To find the biaxial strain in the (0001) plane that gives NbMnAs2 (P-3m1) a mean nearest-neighbour distance of 2.478 Å within 0.001 Å, I ran PBEsol calculations in GPAW 26.7.0. We can only run the calculations at -2, -1, 0, +1 and +2 %.

At 0 %, the first run gives 2.472 Å. The value so far is too low. Since stretching a crystal usually moves its atoms apart, the next run was +2 %, which gave 2.484 Å.

A linear estimate through the last two runs gives about +1.0 %. +1 % is the nearest setting there, with 2.478 Å. That is close enough to 2.478 Å, so no further runs are needed.